# Finding the pressure at which Si2C (P3m1) reaches a given mean nearest-neighbour distance

Using PBEsol in VASP, we search for the pressure at which the mean nearest-neighbour distance of Si2C (P3m1) lies within 0.001 Å of 1.982 Å. The setting cannot be varied freely here, because results can be obtained at 0, 2, 4 and 6 GPa and at no other values.

Starting at 6 GPa, we find 1.959 Å. At this stage the value is too low. It is known that pressure usually brings the atoms closer together, and so the setting 2 GPa should bring the value closer to the target. The run gives 1.974 Å.

The straight line through the two latest runs meets the target at about -0.1 GPa. Taking the nearest available setting, 0 GPa, we find 1.982 Å. The result is within the tolerance of the target, so we stop here, having made three runs.